This section determines the strain along [100] under uniaxial stress for which CoCu (C2/m) has a transverse strain of 0.278 %, with a tolerance of 0.060 %. The calculations were done with UPET at the PET-OMat-S level. Runs are limited to -1.6, -0.8, +0.8 and +1.6 %.

At +1.6 %, the calculated value is -0.566 %.
A crystal that is stretched in one direction usually shrinks across it, and the value so far is too low. The next run accordingly uses -0.8 % and yields 0.300 %.
This is within the tolerance, and the search ends.
An interpolation between the runs places the exact value of 0.278 % near -0.739 %.